Tuning the band gap of ScAlO3 (C2/m) by strain along [010] under uniaxial stress

This section records a search for the strain along [010] under uniaxial stress at which the band gap of ScAlO3 (C2/m) equals 3.99 eV to within 0.01 eV. All runs used PBE in GPAW. My runs can be set up at -3, -2, -1 and 0 % and nowhere else.

The first run, at 0 %, gives 4.04 eV. My first run used a setting at one end of the range, and its value came out too high. That leaves only the settings on one side, so I ran -2 % next. It gives 3.93 eV.

Taking the last two runs and joining them by a straight line gives about -0.9 % for the target. Running -1 %, the closest available, gives 3.99 eV. I accepted this value, since it lies within the tolerance, and made no further runs.

For reference, I give every run in the table below, in the order of calculation.

| strain (%) | band gap (eV) |
|---|---|
| 0 | 4.04 |
| -2 | 3.93 |
| -1 | 3.99 |